My question here is simple: what share of Na replaced by Li brings the bulk modulus of Na2CrO4 (Cmcm) to 53.80 GPa, give or take 0.70 GPa? To find out, I ran PET-OMAD-S calculations in UPET 0.3.1. I could only run the calculations at 25, 50, 75 and 100 %, so the answer has to come from those settings.

At 75 %, the result is 48.85 GPa. The result is too low, and I do not yet know which way to turn. At 50 %, I get 44.12 GPa. That step went the wrong way, so I tried 100 %, on the other side. It gives 53.82 GPa. This is within the tolerance, so the search is over. Interpolated between the runs, the point of exactly 53.80 GPa comes at about 99.9 %.

The following table collects each of the runs mentioned so far, from first to last.

| share replaced (%) | bulk modulus (GPa) |
|---|---|
| 75 | 48.85 |
| 50 | 44.12 |
| 100 | 53.82 |